### Setting the number of layers for a given electron affinity of MoS2 (P6_3/mmc)

The electron affinity of MoS2 (P6_3/mmc) is to be brought to 3.84 eV, within 0.02 eV, by choice of the number of layers. Runs at several settings are calculated with HSE06@PBE in GPAW. Prior to these calculations, the structures were relaxed with PBE+D3(BJ). Runs can be performed at the following settings only: 1, 2, 3 and 4 layers.

The first run is made at 3 layers, and 3.94 eV is obtained. This is too high, and with one run it is not yet known which way to go. A second run is made at 2 layers, giving 3.85 eV. This result is accepted, as it falls within the tolerance of the target. The search required two runs.